Adjustment of share of Pb replaced by Hg to set the mean nearest-neighbour distance of PbTe (rock salt)

Question: at which share of Pb replaced by Hg does the mean nearest-neighbour distance of PbTe (rock salt) reach 3.00 Å, within 0.01 Å? The answer is obtained from MS2 calculations in VASP. Calculations are available only at 0, 25, 50, 75 and 100 %.

At 75 %, the calculation yields 3.06 Å. This is too high. The direction of the dependence is not yet known, so a second run is made at 50 %. It gives 3.11 Å.

Since the result moved away from the target, the search turns to the other side, 100 %, giving 3.00 Å. This is within the tolerance of the target, and the search ends.